The band gap of crystals of space group Fm-3m and the search for a target value

Among 10 crystals of space group Fm-3m, the one with a band gap of 3.422 eV, within 0.100 eV, is sought. The band gap is calculated for one candidate at a time, with PBE in VASP 6.6.1.

Earlier work provides formation energy for each candidate, as listed in the following table.

```json
[
  {"candidate": "CrMoSe6", "formation energy (eV/atom)": 0.18},
  {"candidate": "WPb3S6", "formation energy (eV/atom)": -0.07},
  {"candidate": "ZrV3", "formation energy (eV/atom)": 0.19},
  {"candidate": "KLaSn2O6", "formation energy (eV/atom)": -2.01},
  {"candidate": "Ba2GdSbO6", "formation energy (eV/atom)": -2.65},
  {"candidate": "Ba2TiTaO6", "formation energy (eV/atom)": -3.06},
  {"candidate": "NbAu3", "formation energy (eV/atom)": -0.04},
  {"candidate": "CsInCl3", "formation energy (eV/atom)": -1.49},
  {"candidate": "Cs3AlF6", "formation energy (eV/atom)": -3.14},
  {"candidate": "BaCaTi2O6", "formation energy (eV/atom)": -3.07}
]
```

Earlier results are available for crystals of space group Fm-3m. They show that those with a higher formation energy mostly have a smaller band gap, and the candidates are chosen accordingly.

The search begins with KLaSn2O6. It gives 1.074 eV.

This is too low. So a crystal with a lower formation energy is taken next: Cs3AlF6, with -3.14 eV/atom. It gives 6.258 eV.

The target is placed at a formation energy of about -2.52 eV/atom by a straight line. The nearest candidate left is Ba2GdSbO6, with -2.65 eV/atom. It gives 3.461 eV.

The target of 3.422 eV is met by this crystal. The search stops here.